Which of 11 crystals of space group P4/mbm has a density of 1.4 g/cm³, within 0.3 g/cm³? The density is calculated for one candidate at a time with PBE in VASP.

The table lists the known mean atomic mass of every candidate.

```
candidate  mean atomic mass (u)
GaP2                      43.89
B3F2                      14.09
Bi                       208.98
Al2B2As                   30.10
Be3H2                      5.81
InC2                      46.28
Hf2As3                   116.35
Na3SF                     24.01
As                        74.92
KSiSe3                    60.82
Li3H2                      4.57
```

The choice is guided by earlier results for crystals of space group P4/mbm, in which the density is mostly higher where the mean atomic mass is higher.

The first calculation, of Bi, yields 9.1 g/cm³. Too high, so the search turns to a lower mean atomic mass, choosing InC2 (46.28 u), which gives 4.7 g/cm³. To lower the result, Li3H2, with a lower mean atomic mass of 4.57 u, is calculated next: 0.8 g/cm³. From the last two results, a linear estimate gives a mean atomic mass of about 10.99 u. The closest candidate left is B3F2 (14.09 u), which gives 2.4 g/cm³. The value is too high. Be3H2 is calculated next, because its mean atomic mass of 5.81 u is lower. The result is 1.5 g/cm³. The search ends here, as this crystal fulfils the requirement.